The share of In replaced by Al at which the lattice parameter c of GaIn3N4 (Pm) attains 5.4370 Å, to within 0.0300 Å, is to be determined. For this purpose, calculations are carried out with PET-OMAD-S using UPET 0.3.1. The settings open to calculation are restricted to 0, 33.3, 50, 83.3 and 100 %.

At 33.3 %, the first run yields 5.7929 Å. This value is too high. Since a single run does not show in which direction to proceed, a second run is made at 50 %. It gives 5.6822 Å. A linear estimate from the last two runs places the target at about 87 %. The run is therefore made at 83.3 %, the nearest available setting, and yields 5.5100 Å. If the last two runs are joined by a straight line, the target is reached at about 97 %. The nearest setting that can be used is 100 %, where the value is 5.4197 Å. At 100 %, a value of 5.4197 Å is obtained, which meets the target. In all, four runs were required.